## Finding a target longitudinal speed of sound among crystals of space group Cm

Which of these 12 crystals of space group Cm has a longitudinal speed of sound of 5.038 km/s, to within 0.100 km/s? We find out by calculating candidates one after another with PBEsol in VASP. We already have the mean nearest-neighbour distance of every candidate from earlier calculations. The table sums it up.

| candidate | mean nearest-neighbour distance (Å) |
|---|---|
| Mg4Te3S | 2.62 |
| Al2Se2S | 2.33 |
| MgZn3O4 | 1.97 |
| Li4SiGeO6 | 1.76 |
| CaMg2CdSe4 | 2.61 |
| Be6Te5S | 2.29 |
| Al2In3SbP4 | 2.46 |
| Ba2Mg4BiAs3 | 2.84 |
| TaNbAs4 | 2.60 |
| Cd4SeS3 | 2.54 |
| Mg6Te5Se | 2.72 |
| AlGaIn2As3P | 2.47 |

Within crystals of space group Cm, the longitudinal speed of sound is mostly lower when the mean nearest-neighbour distance is larger, based on earlier results. We lean on that here.

Our first run is on Li4SiGeO6, which gives 6.714 km/s. Since the value is too high, we try Be6Te5S, which has a larger mean nearest-neighbour distance of 2.29 Å. Result: 5.029 km/s. So this is the one, and the search ends here.